## Crystals of space group I-4: locating a target formation energy

Among 8 crystals of space group I-4, the one sought has a formation energy of -1.318 eV/atom, allowing 0.050 eV/atom. Its formation energy is obtained candidate by candidate with PBEsol in GPAW 26.7.0. The table lists the volume per atom for each candidate, known from earlier calculations.

```
candidate   volume per atom (Å³)
LaAgW2Se8                   25.8
In2HgSe4                    28.1
ZrHf2TiO8                   10.8
Cu2ZnSnSe4                  22.7
AgMo2BiO8                   13.1
Ga2CuAgSe4                  23.1
HfSnS4                      27.6
ZrHf2TiS8                   19.7
```

For crystals of space group I-4, earlier results show that the formation energy is mostly higher where the volume per atom is larger. This rule guides which candidate comes next.

The search opens with ZrHf2TiO8, whose formation energy comes out as -3.418 eV/atom.

The value is below the target. A candidate with a larger volume per atom, Ga2CuAgSe4 at 23.1 Å³, gives -0.430 eV/atom.

From a linear estimate the target lies near a volume per atom of 19.4 Å³. Among the candidates left, ZrHf2TiS8 at 19.7 Å³ is closest. It returns -1.329 eV/atom.

That value meets the target of -1.318 eV/atom, so this crystal is the one looked for.